The question is which share of S replaced by Se brings the refractive index of Na3SbS4 (I-43m) to 2.106, within 0.008. It is answered by r2SCAN calculations carried out with the unnamed plane-wave code. Runs are available at 0, 25, 50, 75 and 100 % and at no intermediate or further settings.

A first run at 0 % results in 2.090. The first run used a setting at one end of the available range, and the result was too low. Only settings on one side are therefore left, and 50 % was run next. It gave 2.170. The target lies between the results at 0 % and 50 %, so the next run is at 25 %, between them. It gives 2.132. The results for the neighbouring settings 0 % and 25 % enclose 2.106, but both miss it by more than the tolerance. The search therefore finds no suitable setting. The closest value is 2.090 for 0 %, and a straight line between the two results gives about 10 %.